Using TPSS in VASP 6.6.1, we calculate the band gap of 11 crystals of three elements one by one until we find a band gap of 0.6 eV within 0.1 eV. Each crystal structure was first relaxed with LDA, and the calculations started from these geometries. The following table gives the known mean atomic mass of each candidate.

```
candidate  structure  mean atomic mass (u)
K2SeO         P6_3mc                  43.3
SiGeO4        I4_1md                  27.5
ZrTi3O8         P2/m                  30.2
Zr2TiO6         Immm                  36.3
WSnO5         Pmn2_1                  54.6
GePb5C4          R3m                 115.7
InAu2As       Pmn2_1                 145.9
WSeO6         P6/mmm                  44.9
Cd2IBr3        P-6m2                  98.6
AlGa3O6           R3                  33.2
Sc3InN4         Cmmm                  38.2
```

Among crystals of three elements, a higher mean atomic mass has so far mostly gone with a smaller band gap. This guides the choice of the next candidate.

We start with Sc3InN4 and obtain 0.8 eV. The value exceeds the target. Next is K2SeO, with a higher mean atomic mass, namely 43.3 u. The calculation gives 1.2 eV. This is a step in the wrong direction: K2SeO moved away from the target even though the mean atomic mass suggested otherwise. We carry on. We're above the target, so we pick WSnO5, whose mean atomic mass of 54.6 u is higher. That gives 0.6 eV. The search ends here, since this is the crystal we wanted.